Crystals that contain barium: search by elastic constant C11

The goal is an elastic constant C11 of 305.0 GPa, within 10.0 GPa, among 11 crystals that contain barium. We calculate candidates one by one with AM05 in SIESTA.

The following table gives the mean nearest-neighbour distance of the candidates, taken from earlier calculations.

```
candidate                  mean nearest-neighbour distance (Å)
Ba2TaAlO6 (Fm-3m)                                        2.150
Ba3SnO (Pm-3m)                                           2.942
Ba2ZrSnO6 (P4/mmm)                                       2.257
BaSnO3 (cubic perovskite)                                2.251
Ba3GeO (Pm-3m)                                           2.897
BaMg2Bi2 (P-3m1)                                         3.087
BaMg2Sb2 (P-3m1)                                         3.019
BaCu2S2 (I4/mmm)                                         2.551
BaSr2Nb3O9 (P-3m1)                                       2.182
Ba2ZrHfO6 (P4/mmm)                                       2.256
KBaI2Br (P4/mmm)                                         3.480
```

Earlier results for crystals that contain barium show that those with a larger mean nearest-neighbour distance mostly have a lower elastic constant C11. We use this to guide the choice.

For Ba2ZrSnO6, the first candidate, we get 286.6 GPa. Since the value is too low, we try BaSr2Nb3O9, which has a smaller mean nearest-neighbour distance (2.182 Å). It gives 310.4 GPa. That makes this crystal the one we want, and we stop here.